At what share of Sr replaced by Pb does the maximum zone-centre vibration frequency of SrAlGeH (P3m1) reach 1305.0 cm⁻¹, within 8.0 cm⁻¹? We answer this with calculations using PET-MAD-S 1.6 in UPET 0.3.1. Only the following settings are available for runs: 0, 33.3, 66.7 and 100 %.

The first run, at 33.3 %, gives 1366.8 cm⁻¹. The value is above the target. With only one run we do not yet know the direction, so we try 0 % and obtain 1301.0 cm⁻¹. This result is close enough to the target of 1305.0 cm⁻¹, and we stop here after two runs. If we interpolate between the runs, we find that 1305.0 cm⁻¹ itself would be reached near 2.0 %.